## Selection from films that contain aluminium for a given ionisation energy

Which of 10 films that contain aluminium has an ionisation energy of 6.818 eV, within 0.100 eV? Ionisation energy is calculated one candidate at a time with PBE0@PBE in GPAW. The input structures are PBE relaxed structures.

Each candidate already has a calculated band gap, listed below.

| candidate | crystal structure | film | band gap (eV) |
|---|---|---|---|
| TaAlO4(001) | C2/m | 6.2 Å | 7.0 |
| AlIn2As2P(010) | Cm | 6.3 Å | 1.9 |
| AlGaWO6(100) | P-42_1m | 6.9 Å | 4.6 |
| Al2InSb3(11-20) | P3m1 | 4.5 Å | 2.6 |
| Al2GaAsP2(010) | Imm2 | 3.9 Å | 3.3 |
| Al3Ga2As5(100) | – | 8 Å, As at the surface | 2.4 |
| Al2Ga3As5(100) | Imm2 | 6.1 Å | 1.6 |
| AlB2N3(100) | I-4m2 | 5.4 Å | 4.4 |
| YAlO3(11-20) | R-3c | 8.0 Å | 6.3 |
| AlP(11-20) | wurtzite | 3.9 Å | 3.7 |

Earlier results for films that contain aluminium show that those with a larger band gap mostly have a higher ionisation energy. This guides the choice. The first candidate, Al2Ga3As5(100), gives 5.894 eV. The result is too low, so Al2InSb3(11-20) follows, its band gap larger at 2.6 eV. Result 5.707 eV. The result for Al2InSb3(11-20) goes the wrong way. Band gap does not decide everything. Search goes on. To bring the value up, a crystal with a larger band gap is needed. AlB2N3(100), with a band gap of 4.4 eV, gives 7.177 eV. The last two results, joined by a straight line, reach the target at a band gap of approximately 4.0 eV. The next candidate is therefore AlP(11-20) (3.7 eV), giving 6.852 eV. This crystal lies within tolerance of the target, and the search is complete.